# Determination of the share of Zn replaced by Hg yielding a specified shear modulus for ZnS (zinc blende)

A shear modulus of 28.1 GPa, within 0.9 GPa, was sought for ZnS (zinc blende) by varying the share of Zn replaced by Hg. All runs were performed with PBEsol in VASP. No settings other than 0, 25, 50, 75 and 100 % can be used in the calculations.

The calculation at 0 %, the first of the series, gave 34.5 GPa.

With the first run placed at the end of the range and its value found to be too high, the settings on one side were excluded. The calculation at 25 % followed and gave 27.5 GPa.

As this falls within the tolerance, no further settings were examined.